**The volume per atom of PdAs2 (I4/mmm) as we varied the biaxial strain in the (001) plane**

We used SIESTA with vdW-DF-cx to work out which biaxial strain in the (001) plane gave PdAs2 (I4/mmm) a volume per atom of 17.71 Å³, allowing 0.02 Å³ either way. Only the settings -1.2, 0, +1.2 and +2.4 % are admissible for the calculations.

We started at -1.2 % and got 17.64 Å³. Since stretching a crystal usually gives it more volume, and our value was too low, we went to 0 % next. It came out at 17.72 Å³. That fell inside the tolerance, and we were done after two runs.